Using GPAW with rSCAN, I went through 15 crystals that contain selenium one at a time to find one with a minimum direct gap of 1.28 eV, within 0.03 eV. Structures: relaxed earlier with rev-vdW-DF2, then used as they were.

For reference, the mean atomic mass of each candidate, known beforehand:

| candidate | mean atomic mass (u) |
|---|---|
| W4Te5Se3 (P3m1) | 134 |
| Ge3SnSe4 (Pm) | 82 |
| Ge3SnSe3S (Pm) | 76 |
| BiSbTe2Se (R3m) | 133 |
| MoTeSe (P-6m2) | 101 |
| Sn4Se7S (P3m1) | 88 |
| ZrHfSnSe6 (P3m1) | 96 |
| ZnSnSeS (R3m) | 74 |
| WMoSe4 (P-6m2) | 99 |
| MnPSe3 (R-3) | 65 |
| W3MoSe8 (P-6m2) | 107 |
| Pb4Te2SeS (Pm) | 149 |
| Ge4Te2SeS (Pm) | 82 |
| ZrSeS (P3m1) | 67 |
| Pb2SeS (Amm2) | 131 |

For crystals that contain selenium, previous results show the minimum direct gap is mostly smaller where the mean atomic mass is higher. We use this to pick the next candidate. ZrSeS goes first and comes out at 1.51 eV. That's too high, so next is a crystal with a higher mean atomic mass: Ge3SnSe4, at 82 u. It gives 1.02 eV. A linear estimate from the two most recent results suggests a mean atomic mass of approximately 74 u. The nearest remaining candidate is ZnSnSeS, with 74 u, which yields 1.29 eV. This result fits, so this crystal is the answer and the search ends.